# Finding the strain along [010] under uniaxial stress that gives Zr3GeO8 (Immm) a chosen transverse strain

Calculations with PBE in VASP are used to find the strain along [010] under uniaxial stress at which the transverse strain of Zr3GeO8 (Immm) comes to 0.135 %, within 0.020 %. The available runs cover -2, -1, +1 and +2 % and nothing in between.

At +1 %, the first calculation yields −0.112 %.

It is known that a crystal that is stretched in one direction usually shrinks across it. With the current value too low, the search moves to −2 % and obtains 0.252 %.

A linear estimate from the last two results points to about −1.0 %. We run the nearest available setting, −1 %, and get 0.122 %.

With the target reached within the tolerance, no further runs are needed. In total the search took three runs.